Which biaxial strain in its plane gives TiMnCl6 (single layer) an electron affinity of 5.656 eV, within 0.008 eV? Each run is a PBE+D2 calculation in Quantum ESPRESSO. The crystal structures had been relaxed with PBEsol before these calculations. Runs are limited to -2.4, -1.2, 0, +1.2 and +2.4 %.

Starting at -1.2 %, the result is 5.547 eV. Below target. To find the direction, a second run at +1.2 %: 5.625 eV.

From a linear estimate, the target lies at about +2.2 %. Running the nearest setting, +2.4 %: 5.661 eV. That lies close enough to the target of 5.656 eV, and the search stops here after three runs.

All runs described above are listed below in the order in which they were made.

| strain (%) | electron affinity (eV) |
|---|---|
| -1.2 | 5.547 |
| 1.2 | 5.625 |
| 2.4 | 5.661 |